For LaS (rock salt), we search for the biaxial strain in the (001) plane that gives a maximum zone-centre phonon frequency without LO shift of 272.7 cm⁻¹ within 2.0 cm⁻¹. The calculations use PET-OMat-S in UPET. The available settings are -2.4, -1.6, -0.8 and 0 %, and no others.

At 0 %, the first run yields 251.3 cm⁻¹. A first result below the target at the outermost setting leaves only one direction open. The search therefore turns to −1.6 % and finds 272.9 cm⁻¹. At −1.6 % we reach 272.9 cm⁻¹, close enough to 272.7 cm⁻¹, so the search stops after two runs.